In this example we search 14 crystals that contain oxygen for a band gap of 2.70 eV, allowing 0.10 eV, and we calculate the band gap of one candidate at a time with PBE+D3(BJ) in the unnamed code.

From earlier calculations we already know the volume per atom of each candidate, as listed in the following table.

| candidate | volume per atom (Å³) |
|---|---|
| Sn2SeO (R-3m) | 20.8 |
| H4C6NClO2 (P1) | 11.3 |
| CeO2 (CdI2 type) | 16.9 |
| TiO2 (Pbcn) | 10.3 |
| SnO2 (R-3m) | 13.0 |
| MgPH6NO5 (Pmn2_1) | 8.4 |
| SnO (CsCl type) | 14.9 |
| Ba2HfO4 (I4/mmm) | 16.7 |
| Rb2O (P-3m1) | 29.7 |
| LaTaNO2 (Imma) | 13.1 |
| H2C2O (P-1) | 10.4 |
| TiO2 (I4_1/amd) | 11.7 |
| CoO (wurtzite) | 11.2 |
| BaTiO3 (Amm2) | 13.0 |

For crystals that contain oxygen, earlier results suggest that the volume per atom and the band gap tend to move in opposite directions: a larger volume per atom mostly comes with a smaller band gap. This helps us choose among the candidates. Beginning with TiO2 (I4_1/amd), we find a band gap of 2.13 eV. To raise the result, a candidate with a smaller volume per atom is selected: TiO2 (Pbcn) (10.3 Å³), giving 2.67 eV. With 2.67 eV, TiO2 (Pbcn) meets the target of 2.70 eV, after two runs in all.